## Matching a desired ionisation energy among sheets that contain cadmium

The task is to pick out, among 9 sheets that contain cadmium, one with an ionisation energy of 7.660 eV, within 0.080 eV. Each candidate is calculated in turn with r2SCAN in VASP. The crystal structures used here had previously been brought to equilibrium with PBEsol.

For every candidate, the band gap is known from previous calculations, as the following table shows.

```
candidate   band gap (eV)
CdGeBr4Cl2          2.218
CdGeBr2Cl4          2.636
CdGeCl6             3.147
MnCdCl4             3.126
CdGeBr6             1.921
CdSnAs2S6           1.346
CdSnSb2S6           1.072
Sc2CdSe4            1.581
CdSnP2S6            2.084
```

Past results for sheets that contain cadmium suggest that a larger band gap mostly comes with a higher ionisation energy. The search leans on that tendency when picking candidates. The calculation begins with CdSnAs2S6 and returns 5.849 eV. The value lies below the target. A larger band gap is needed, and CdGeBr2Cl4, with 2.636 eV, gives 7.689 eV. That is within the tolerance, so this crystal is the one the search was looking for, found after two runs.